The question is at which strain along [1-100] under uniaxial stress the minimum direct gap of Mg3H4O5 (P-3m1) comes to 4.004 eV, within 0.006 eV. It was answered by calculations with PBE+D3(BJ) using Quantum ESPRESSO. Calculations can be performed only at the following settings: 0, +0.8, +1.6 and +2.4 %.

A first run was made at 0 % and gave 4.134 eV.

Since the first run, at the outermost setting, gave too high a value, only one direction was left open. Accordingly, +0.8 % was examined next, and 4.091 eV was obtained.

A straight line through the last two runs reaches the target at about +2.42 %. The nearest available setting, +2.4 %, gave 4.005 eV.

This result is within the tolerance, so the search was concluded.

A complete list of the runs, arranged in order of execution, is given in the following table.

| strain (%) | minimum direct gap (eV) |
|---|---|
| 0 | 4.134 |
| 0.8 | 4.091 |
| 2.4 | 4.005 |